Finding the biaxial strain in its plane that gives Zr2TaNbSe4S4 (single layer) the wanted mean nearest-neighbour distance

We need the biaxial strain in its plane that brings the mean nearest-neighbour distance of Zr2TaNbSe4S4 (single layer) to 2.545 Å, within 0.001 Å. Runs are made with r2SCAN in VASP. Runs are possible at -0.75, 0, +0.75 and +1.5 % only.

First run, at +0.75 %: 2.540 Å. It is known that stretching a crystal usually moves its atoms apart. The value is too low, so +1.5 % is the next setting. It gives 2.545 Å. The result is close enough to 2.545 Å. The search ends here, after two runs.